# Selecting from crystals that contain oxygen by density

To find a crystal among 9 crystals that contain oxygen with a density of 4.6 g/cm³, within 0.1 g/cm³, the candidates were calculated one by one with SevenNet-l3i5+D3(BJ), using SevenNet. For all candidates, the mean atomic mass had already been established. It is listed below.

```
candidate          mean atomic mass (u)
GaBiO3 (R3c)                       65.3
Ba2LaSbO6 (Fm-3m)                  63.1
HfSnO4 (P2_1/c)                    60.2
MgZn3CdO5 (R3m)                    41.3
NaBiO3 (R-3c)                      56.0
Ba2ZrTiO6 (Amm2)                   51.0
ScZr2TaO8 (I-4)                    44.7
Al3GaO6 (R-3)                      24.7
InCuO2 (R-3m)                      52.6
```

Earlier results for crystals that contain oxygen showed that those with a higher mean atomic mass mostly had a higher density, and this guided the choice of candidates.

1. The search began with NaBiO3, which gave 6.9 g/cm³.
2. To bring the value down, the search moved to a lower mean atomic mass: MgZn3CdO5, with 41.3 u, gave 5.3 g/cm³.
3. Since the result was too high, the next candidate was chosen with a lower mean atomic mass. This was Al3GaO6 (24.7 u), which gave 4.6 g/cm³.

This crystal met the target within the tolerance, which concluded the search after three runs.